### GaCuO2 (R-3m): lattice parameter c controlled by share of Ga replaced by In

A series of PET-OMAD-S calculations with UPET 0.3.1 was used to identify the share of Ga replaced by In at which the lattice parameter c of GaCuO2 (R-3m) comes to 17.2631 Å, within 0.0100 Å. Calculations are available only at the following settings: 0, 33.3, 66.7 and 100 %.

We began at 0 %, which yields 17.1203 Å.

A value below the target at the limiting setting restricted the search to the settings on the opposite side. Accordingly, 33.3 % was chosen for the second run, and it gave 17.1807 Å.

A straight line through the last two runs reaches the target at about 79 %. The nearest available setting, 66.7 %, gives 17.2325 Å.

The straight line through the last two points meets the target at roughly 86 %. We therefore ran 100 %, the nearest available setting, and obtained 17.2873 Å.

The search ends without a setting that meets the tolerance. The target of 17.2631 Å falls between the results obtained at 66.7 % and 100 %, which are adjacent among the available settings. The nearest value, 17.2873 Å, belongs to 100 %. A straight line between the two results would reach the target at about 85 %.